Reaching a target lattice parameter a in Ta2O5 (I4/mmm) by adjusting the pressure

The target is a lattice parameter a of 5.279 Å for Ta2O5 (I4/mmm), with a tolerance of 0.001 Å. Runs with PBE in SIESTA 5.4.2 are made at different values of the pressure until it is met. No settings other than 0, 2, 4 and 6 GPa can be run.

The initial run is made at 2 GPa and gives 5.269 Å. So far the value is too low. The relevant fact is that pressure usually shortens the lattice parameters. Accordingly, 0 GPa is tried next. Its result is 5.279 Å. This meets the target of 5.279 Å within the tolerance. Two runs were needed in total.